The search covers 8 crystals of space group I4/m. Sought: a maximum zone-centre phonon frequency without LO shift of 546 cm⁻¹ within 10 cm⁻¹, calculated with PET-MAD-S 1.6 in UPET 0.3.1, one candidate per run. Candidates and their bulk modulus from prior calculations:

```
candidate  bulk modulus (GPa)
Sc4InN5                 187.4
TaNb4N5                 266.1
Sc5PN4                  159.1
Sc4AlN5                 208.4
YSc4N5                  178.9
Sc5GeTe4                 63.0
Sc4GaN5                 198.0
Ba2CaWSe6                50.7
```

For crystals of space group I4/m, bulk modulus and maximum zone-centre phonon frequency without LO shift have mostly risen together in earlier results: a higher bulk modulus, a higher maximum zone-centre phonon frequency without LO shift. Candidates are picked accordingly. First run on Sc5GeTe4: 250 cm⁻¹. Being below the target, this result points to a crystal with a higher bulk modulus. Sc4AlN5, whose bulk modulus is 208.4 GPa, gives 607 cm⁻¹. A linear estimate through the last two points gives a bulk modulus of about 183.6 GPa. Candidate Sc4InN5 (187.4 GPa) is nearest and gives 548 cm⁻¹. That matches the target within tolerance. The search ends with this crystal.